Problem: which of 10 crystals of space group C2/m has a mean nearest-neighbour distance of 2.5616 Å, within 0.0300 Å? The mean nearest-neighbour distance is calculated with r2SCAN+D4 in the unnamed code, one candidate at a time.

The mean atomic mass is already known for each candidate and is listed below.

| candidate | mean atomic mass (u) |
|---|---|
| Bi8TeSe3O8 | 108.22 |
| InSe | 96.90 |
| NaAl3Ag2O6 | 34.64 |
| Ga2O3 | 37.49 |
| AlCl3 | 33.33 |
| Na2Al3AgO6 | 27.57 |
| H4C9N2O | 9.76 |
| As2S3 | 49.20 |
| As2Te3 | 106.53 |
| As2Se3 | 77.35 |

Among crystals of space group C2/m, a higher mean atomic mass has mostly gone with a larger mean nearest-neighbour distance in earlier results. The search uses this as a guide. The search begins with Ga2O3, which gives 1.8571 Å. Too low, so a higher mean atomic mass is chosen: InSe, at 96.90 u. Result: 2.6799 Å. From the last two results, a straight line places the target near a mean atomic mass of 88.36 u. Nearest among those left: As2Se3 (77.35 u). Result: 2.4796 Å. After three runs, the search stops here. The rule and the results so far place the mean atomic mass of the wanted crystal between 77.35 u and 96.90 u. No untried candidate has a mean atomic mass in that range. The closest value came from As2Se3, with 2.4796 Å.